Search over biaxial strain in the (111) plane for a given band gap of SrS (rock salt)

The question addressed here is at which biaxial strain in the (111) plane the band gap of SrS (rock salt) comes to 2.278 eV, allowing a deviation of 0.006 eV. Calculations with PBEsol, run in Quantum ESPRESSO, are used to answer it. The settings available for runs are 0, +1.5, +3 and +4.5 %, and each run uses exactly one of them.

At 0 %, the starting point, the calculation yields 2.295 eV.

The search began at one end of the settings, where the result turned out too high. Only one direction was left open after that, and the following run, at +1.5 %, gave 2.264 eV.

No setting met the tolerance. 0 % and +1.5 % are neighbouring settings whose results lie on either side of the target of 2.278 eV, but neither comes close enough. The closer of the two is +1.5 %, with 2.264 eV, and a straight line between the two results reaches the target at about +0.8 %.